### Worked example: the strain along [0001] under uniaxial stress at which Mg2Zn3CdO6 (R3) reaches a given band gap

The task is to find the strain along [0001] under uniaxial stress at which Mg2Zn3CdO6 (R3) has a band gap of 1.183 eV, within 0.006 eV. Each trial is a PBEsol calculation in the unnamed code. Only the settings -1.2, 0, +1.2 and +2.4 % can be computed. Intermediate values are not available.

A first calculation at 0 % yields 1.200 eV. The value is above the target. One run alone does not show the direction to move in, so we try −1.2 % next and obtain 1.227 eV. Drawing a straight line through the two most recent results, we expect the target near +0.8 %. We therefore run at +1.2 %, the closest setting to hand, and obtain 1.171 eV. The target of 1.183 eV lies between the results for 0 % and +1.2 %, which are neighbouring settings, but neither result is within the tolerance. The closer of the two is +1.2 %, with 1.171 eV. A straight line between the two results reaches the target at about +0.7 %.